## Screening crystals that contain arsenic for a target formation energy

We are looking for a crystal with a formation energy of -1.103 eV/atom, give or take 0.050 eV/atom, among 14 crystals that contain arsenic. Each candidate is calculated in turn with PBE+U, using VASP. For each candidate, the volume per atom from previous calculations is listed below.

| candidate | volume per atom (Å³) |
|---|---|
| Ni3As2O8 (Cmce) | 10.9 |
| LiNiAsO4 (Pnma) | 11.0 |
| Co3As4O14 (P-1) | 12.7 |
| VZn2As2O9 (I4cm) | 14.8 |
| RbMnAsO4 (Pnma) | 20.3 |
| Gd5Mg2As6 (Pbam) | 24.5 |
| GdRh2As2 (P4/nmm) | 18.1 |
| NiPbAsO4 (P-1) | 17.6 |
| Eu4Ir7As6 (Im-3m) | 18.6 |
| EuGa2As2 (P2/m) | 24.8 |
| Eu4Rh7As6 (Im-3m) | 18.6 |
| NaCoAsO4 (R-3) | 14.2 |
| RbMn3As5O19 (Cm) | 15.0 |
| NaCoAs3O9 (Cc) | 15.2 |

For crystals that contain arsenic, earlier data show a higher formation energy mostly accompanying a larger volume per atom. That trend informs which candidate comes next.

We begin with VZn2As2O9. Its formation energy is calculated as -1.876 eV/atom. Since that is too low, RbMnAsO4 is run next for its larger volume per atom (20.3 Å³). It gives -2.007 eV/atom. With RbMnAsO4 the value moved away from the target rather than towards it, which shows that volume per atom is not the whole story. The search continues. Since that is too low, EuGa2As2 is run next for its larger volume per atom (24.8 Å³). It gives -0.649 eV/atom. The last two results, joined by a straight line, point to a volume per atom of about 23.3 Å³. Running Gd5Mg2As6 (24.5 Å³), the nearest remaining, gives -1.126 eV/atom. This crystal meets the target of -1.103 eV/atom, so no further candidates need checking.